**ZrN (rock salt): finding the thickness of a film with (001) faces that gives the wanted mean nearest-neighbour distance**

The mean nearest-neighbour distance of ZrN (rock salt) should come to 2.2616 Å (tolerance 0.0010 Å). The thickness of a film with (001) faces is varied, and each setting is calculated with PET-MAD-S 1.6 in UPET 0.3.1. Runs can be done only at 6.8, 11.4, 15.9 and 20.5 Å.

First run at 15.9 Å: 2.2511 Å. The value is below the target. To learn the direction, 11.4 Å is tried next and gives 2.2382 Å. The result moved the wrong way. At 20.5 Å, on the other side, it is 2.2620 Å. This meets the target of 2.2616 Å. Search ends.